### Pressure and the change in volume per atom of Al4GeC2 (R3m)

Target: a change in volume per atom of −7.896 % within 0.400 % for Al4GeC2 (R3m). Variable: pressure. Calculations: LDA, CP2K 2026.2. Restriction: the setting is limited to 4, 8, 12 and 16 GPa.

Run 1 (16 GPa): −12.412 %. The starting setting was at one end of the range, and it fell short. Hence only settings on the opposite side are left, and 12 GPa is tried next, giving −10.273 %. Estimate (straight line, last two runs): 7.6 GPa. Available setting closest to it: 8 GPa, with −7.725 %. This is within the tolerance, and the search ends.

Table of runs, in the order performed:

```
pressure (GPa)  change in volume (%)
16                           −12.412
12                           −10.273
8                             −7.725
```